## A worked search: the minimum direct gap of crystals of space group Cm

In this example we had 12 crystals of space group Cm and wanted to find one with a minimum direct gap of 2.95 eV, within 0.10 eV. We calculated the minimum direct gap with r2SCAN in the unnamed plane-wave code, one candidate at a time.

Earlier calculations had given us the volume per atom for each candidate. The table below lists them.

```json
[
  {"candidate": "Ti2WMoO8", "volume per atom (Å³)": 12.20},
  {"candidate": "SiGeSn", "volume per atom (Å³)": 25.47},
  {"candidate": "HfTi2Pb3O9", "volume per atom (Å³)": 13.27},
  {"candidate": "Sc3AlGaN5", "volume per atom (Å³)": 10.43},
  {"candidate": "MgCu2SiSe3S", "volume per atom (Å³)": 21.03},
  {"candidate": "Si3Ge11", "volume per atom (Å³)": 22.16},
  {"candidate": "AlGa3In2As6", "volume per atom (Å³)": 24.61},
  {"candidate": "Zn2InAgSe4", "volume per atom (Å³)": 25.30},
  {"candidate": "CaCu2SnSe3S", "volume per atom (Å³)": 24.80},
  {"candidate": "AlGaIn2Sb3As", "volume per atom (Å³)": 30.34},
  {"candidate": "HgCdTe2", "volume per atom (Å³)": 35.38},
  {"candidate": "Al2SiGeO7", "volume per atom (Å³)": 10.43}
]
```

We used a trend seen in earlier results for crystals of space group Cm: those with a larger volume per atom mostly had a smaller minimum direct gap. This guided which candidate we picked.

The search started with AlGaIn2Sb3As. The calculation gave 0.40 eV.

This was too low, so next we chose a crystal with a smaller volume per atom: HfTi2Pb3O9, whose volume per atom is 13.27 Å³. It gave 3.01 eV.

Its result fell within the tolerance of the target, and we ended the search after two runs.